For HgCdTe2 (P3m1), the task is to find the share of Te replaced by Se at which the mean nearest-neighbour distance comes to 2.6972 Å, give or take 0.0080 Å. The runs were done with PBEsol in VASP 6.6.1. One thing to be aware of is that the setting cannot be varied freely. Runs are possible at 0, 12.5, 50, 75 and 100 % and at no other values.

Starting at 100 %, the value is 2.6472 Å. Starting at an extreme setting has a useful consequence here: the value was too low, so every remaining candidate lies on the same side. The next run used 75 % and returned 2.6712 Å. A straight line through the last two runs reaches the target at about 48 %. The nearest setting available is 50 %, which gives 2.6944 Å. This is close enough to the target of 2.6972 Å, and the search ends after three runs.